Matching a target ionisation energy within a set of films with (010) faces that contain iodine

Goal: an ionisation energy of 6.7 eV, within 0.1 eV. Candidates: 8 films with (010) faces that contain iodine. Method: PBE in VASP, one candidate per run.

Each candidate's band gap has been calculated before. The values are listed below.

| candidate | crystal structure | film | band gap (eV) |
|---|---|---|---|
| Ca4AsPI2(010) | C2/m | 10.9 Å | 1.173 |
| Ca4TeCI2(010) | C2/m | 8.3 Å | 0.930 |
| Bi4AsTe4I(010) | C2/m | 8.7 Å | 0.374 |
| BiSI(010) | Pnma | 4.2 Å | 1.909 |
| LiPbIO(010) | C2/m | 10.1 Å | 2.646 |
| BaI2(010) | Pnma | 10.9 Å | 4.131 |
| BiSeI(010) | Pnma | 6.3 Å | 1.452 |
| Ba6SiGeI4(010) | Fdd2 | 10.7 Å | 0.404 |

Earlier results for films with (010) faces that contain iodine give a useful rule. A larger band gap mostly comes with a higher ionisation energy. So the band gap guides the choice.

The search begins with Ca4TeCI2(010), which gives 3.2 eV. Since the result is too low, we choose a crystal with a larger band gap. This is BaI2(010), at 4.131 eV. Its result is 6.7 eV. That matches the target. The search stops here.